Finding the biaxial strain in the (001) plane that gives NaMgAs (P4/nmm) a wanted strain normal to the plane

At which biaxial strain in the (001) plane does NaMgAs (P4/nmm) have a strain normal to the plane of 0.636 %, within 0.100 %? We answer this question with PBE+D3(BJ) calculations in SIESTA. We can only run the calculations at -2.4, -1.2, +1.2 and +2.4 %.

The first run, at +2.4 %, gives -1.445 %. The current value is too low, and a crystal that is stretched in a plane usually gets thinner across it. The next setting is therefore +1.2 %. It returns -0.697 %. Drawing a straight line through the last two results, we place the target at about -0.9 %. At -1.2 %, the nearest setting we can use, the result is 0.671 %. The result falls within the tolerance, so no further run is needed.

The following table summarises each run of this search in the order it takes place.

| strain (%) | normal strain (%) |
|---|---|
| 2.4 | -1.445 |
| 1.2 | -0.697 |
| -1.2 | 0.671 |